PtIrGe2 (Pmn2_1): the pressure that gives a chosen lattice parameter c

The lattice parameter c of PtIrGe2 (Pmn2_1) should reach 6.0859 Å within 0.0070 Å. The pressure is varied to find the point. Method: PBEsol, program: VASP 6.6.1. The choice is limited to 0, 3, 6, 9 and 12 GPa. Runs at other settings are not possible.

First setting 0 GPa. The value comes out as 6.1873 Å. The result is too high. From physics, pressure usually shortens the lattice parameters. That points to 3 GPa as the next setting. 3 GPa gives 6.1483 Å.

A straight line through the last two runs reaches the target at about 7.8 GPa. The nearest available setting is 9 GPa. It gives 6.0815 Å. This lies within the tolerance. The search ends.